Our goal was a volume per atom of 18.017 Å³, within 0.020 Å³, for LaMnZn2 (P4/mmm). The question was which biaxial strain in the (001) plane gave this, and we found out by calculation with PBEsol in the unnamed plane-wave code. We could only run calculations at -2.25, -1.5, -0.75 and 0 %, so we limited the search to these settings.

We began with a run at -2.25 %, which gave 17.889 Å³. At this point the value was too low. We knew that stretching a crystal usually gives it more volume, so we chose -0.75 % as the next setting, on the side that this pointed to. It gave 18.166 Å³.

The last two runs defined a straight line, which met the target at about -1.56 %. We chose -1.5 % as the nearest setting, and it gave 18.026 Å³. That result fell within the tolerance of the target, and we ended the search after three runs.